Task: among 13 crystals of four elements, identify one whose mean nearest-neighbour distance is 2.191 Å to within 0.020 Å. The mean nearest-neighbour distance is obtained with PBE calculations in the unnamed plane-wave code, one crystal at a time.

The candidates are listed below with their mean atomic mass, which is known beforehand.

| candidate | structure | mean atomic mass (u) |
|---|---|---|
| SrCaTa2O6 | P4/mmm | 59 |
| ScAlIn2N4 | Pmm2 | 45 |
| HfNbCN | P3m1 | 74 |
| SrNd4PbO8 | Amm2 | 71 |
| Mg2SiSnN4 | I-4 | 31 |
| Ba3HfTi2O9 | P4mm | 55 |
| Ti3Co3SiGe2 | P-62m | 55 |
| AlFe6PN2 | I-42m | 42 |
| Ca3HfAs2C | P-6m2 | 66 |
| Li2NbVO6 | R3 | 25 |
| Zr4Te3SO4 | R3 | 70 |
| Li2ZrTeO6 | R3 | 33 |
| BaSrTi2O6 | P4/mmm | 42 |

Earlier results for crystals of four elements show that those with a higher mean atomic mass mostly have a larger mean nearest-neighbour distance. This guides the choice. The first candidate is Ti3Co3SiGe2. Its mean nearest-neighbour distance comes out at 2.448 Å. Above target, so the next candidate has a lower mean atomic mass. This is Li2ZrTeO6, at 33 u, giving 1.973 Å. Too low, so ScAlIn2N4 is tried next, with its higher mean atomic mass of 45 u. Result: 2.184 Å. The result agrees with the target of 2.191 Å within the tolerance, so this is the crystal sought.